## The volume per atom of BP (zinc blende) as a function of strain along [111] under uniaxial stress

The aim was to find the strain along [111] under uniaxial stress at which the volume per atom of BP (zinc blende) came to 11.543 Å³, within 0.007 Å³. The runs used PBEsol in Quantum ESPRESSO. Only a fixed set of settings was available for the simulations: -1.5, -1, -0.5 and 0 %.

A first calculation at -0.5 % yielded 11.501 Å³.
The value so far was too low. Since stretching a crystal usually gives it more volume, the next run used 0 %, which gave 11.547 Å³.
This result fell within the tolerance, so no further runs were needed. In all, the search took two runs.